Which of 11 crystals of space group I4_1/a that contain oxygen has a minimum direct gap of 2.83 eV, to within 0.08 eV? I answer it with PBEsol in ABINIT, one candidate after another. The volume per atom of each candidate is known from earlier calculations and appears in the table below.

| candidate | volume per atom (Å³) |
|---|---|
| VInO4 | 10.9 |
| CaMoO4 | 12.7 |
| BaMoO4 | 16.6 |
| YAsO4 | 11.5 |
| LuVO4 | 11.2 |
| YTaO4 | 12.1 |
| YNbO4 | 12.1 |
| MoPbO4 | 14.7 |
| YVO4 | 11.6 |
| VAlO4 | 9.8 |
| SrMoO4 | 14.4 |

I let earlier results for crystals of space group I4_1/a that contain oxygen guide the choice. In those, the minimum direct gap is mostly larger where the volume per atom is larger.

First comes YTaO4. Its minimum direct gap is 4.73 eV. That is too high, so I take a crystal with a smaller volume per atom next: VAlO4, whose volume per atom is 9.8 Å³. It gives 2.09 eV. The linear estimate from the last two results points to a volume per atom of about 10.4 Å³. VInO4 is nearest among those left, with 10.9 Å³, and comes out at 1.73 eV. The result for VInO4 moves away from the target, against the rule of thumb, so the volume per atom is not all that counts. Since the result lies below the target, I pick YVO4, whose volume per atom is larger at 11.6 Å³. It gives 2.80 eV. This meets the target 2.83 eV within the tolerance, and the search ends with this crystal.